### Searching crystals of three elements for a target effective electron mass

The question here is which of 8 crystals of three elements has an effective electron mass of 0.35 mₑ, within 0.01 mₑ. We calculate the effective electron mass for one candidate at a time, using LDA in ABINIT. Structural relaxation was done beforehand with rev-vdW-DF2.

Earlier calculations provide the minimum direct gap of every candidate, as summarized in the following table.

\begin{tabular}{lr}
\hline
candidate & minimum direct gap (eV) \\
\hline
NaPO3 (R3m) & 2.940 \\
BaSnO2 (P4/nmm) & 2.261 \\
WMo3S8 (P-6m2) & 1.532 \\
WMo3O8 (P-6m2) & 1.270 \\
WMoTe4 (P-6m2) & 0.920 \\
InPO3 (R3m) & 1.051 \\
MgSnS2 (P4mm) & 1.108 \\
AgPO3 (R3m) & 1.396 \\
\hline
\end{tabular}

In crystals of three elements, as earlier results show, the effective electron mass is mostly larger when the minimum direct gap is larger. This served as our guide in the search.

The search begins with InPO3. Its effective electron mass is 0.17 mₑ. Since the value is too low, the next choice is WMo3S8, with a larger minimum direct gap of 1.532 eV. Its result is 0.60 mₑ. A linear estimate from the last two results gives a minimum direct gap of about 1.252 eV. The closest remaining candidate is WMo3O8, at 1.270 eV. It gives 0.64 mₑ. The result for WMo3O8 moved away from the target, against the rule of thumb, so the minimum direct gap is not all that counts. We continue the search. To bring the value down, we take MgSnS2, which has a smaller minimum direct gap (1.108 eV). This gives 0.35 mₑ. This crystal is the one the search was after. Finding it took four runs in total.